The aim is to find the biaxial strain in the (001) plane at which HfNi4Sn (F-43m) has a strain normal to the plane of 1.2 %, to within 0.2 %. Each run uses PET-OMAD-S in UPET 0.3.1. The accessible settings are limited to -2, -1, +1 and +2 %.

Run one is made at +2 % and gives −2.2 %.

It is established that a crystal that is stretched in a plane usually gets thinner across it. With the value so far too low, the search continues at +1 %. The result is −1.2 %.

By a linear estimate from the two most recent runs, the target lies at about −1.4 %. At −1 %, the nearest available setting, the result is 1.2 %.

The target was 1.2 %. This result is within the tolerance, so no further run is needed.